Screening crystals that contain zinc for a target effective electron mass

Problem: which of 12 crystals that contain zinc has an effective electron mass of 0.43 mₑ, within 0.01 mₑ? The effective electron mass is calculated for one candidate at a time with PBE in VASP 6.6.1.

Earlier calculations give the following values of band gap for the candidates.

```
candidate             structure  band gap (eV)
MgZnSi2N4                    Pc            3.4
Li2ZnSi2O6                   P2            4.0
KZnF3          cubic perovskite            3.6
ZnS                      P6_3mc            2.0
ZnSiO3                     Imm2            2.3
MgZn2CdTe2Se2              Cmm2            0.9
Zn3CdTe2SeS                  Cm            0.7
ZnPb2Cl6                 I4/mmm            2.1
Zn2Pb2Se3S                   Pm            0.3
ZnP2                     P2_1/c            0.7
MgZnO2                     Cmmm            2.0
Mg3ZnCd2O6                   Cm            1.2
```

Among crystals that contain zinc, earlier results show that the effective electron mass is mostly larger where the band gap is larger. This rule guides the search.

Starting with Zn3CdTe2SeS, the calculation gives an effective electron mass of 0.08 mₑ.

Too low, then. Next is Li2ZnSi2O6, whose band gap of 4.0 eV is larger, and it yields 0.53 mₑ.

Next, a linear estimate gives a band gap of about 3.3 eV, and MgZnSi2N4, with 3.4 eV, is the closest candidate left. It gives 0.34 mₑ.

Drawing a straight line through the last two points suggests a band gap of roughly 3.7 eV. We take KZnF3, with 3.6 eV, and obtain 0.43 mₑ.

Here we have found the crystal in question, and no further run is needed.